Among 12 crystals that contain oxygen, one with a density of 5.86 g/cm³ (tolerance 0.20 g/cm³) is sought. Candidates are calculated one by one using CHGNet 0.3.0 in the chgnet package. The known mean atomic mass of each candidate is listed below.

| candidate | structure | mean atomic mass (u) |
|---|---|---|
| NbAlSe2O2 | Cmmm | 51.64 |
| CoPtSeO | R3m | 87.25 |
| VSnO4 | I4_1md | 38.94 |
| Na2Zn2O3 | P2_1/c | 32.11 |
| NbFeO4 | Cmmm | 35.46 |
| Y2O3 | R-3c | 45.16 |
| HgO | rock salt | 108.29 |
| SnO2 | P2_13 | 50.24 |
| Ba2PbO4 | I4/mmm | 77.98 |
| La2WO6 | I-42m | 61.96 |
| WSi2GeO8 | Pm | 36.72 |
| Sr2ZrRuO6 | I4/m | 46.35 |

Earlier results for crystals that contain oxygen show that those with a higher mean atomic mass mostly have a higher density. This guides the choice of candidates.

Starting with HgO, the calculated density is 11.93 g/cm³.

The result is too high. Sr2ZrRuO6, with a lower mean atomic mass (46.35 u), follows and gives 5.72 g/cm³.

That matches the target of 5.86 g/cm³, so this crystal is the one sought. The search is complete after two runs.